On the choice of biaxial strain in the (001) plane that gives Zn2SnPb (Pm) a desired strain normal to the plane

This section follows a search for the biaxial strain in the (001) plane that gives Zn2SnPb (Pm) a strain normal to the plane of 0.951 %, within 0.200 %, the strain normal to the plane being calculated with PBE in SIESTA. The calculations, however, can be carried out only at the settings -2, -1, +1 and +2 %, and the answer must therefore be sought among these values.

The search opens with a run at +2 %, which gives −1.817 %. It is known that a crystal that is stretched in a plane usually gets thinner across it. With the current value too low, this fixes the side on which the search must continue, and the run with +1 % returned −0.798 %. On a linear estimate based on the last two runs the target lies at roughly −0.7 %. Of the settings available, −1 % comes closest, and there the result is 0.992 %. With this value inside the tolerance, the search comes to an end.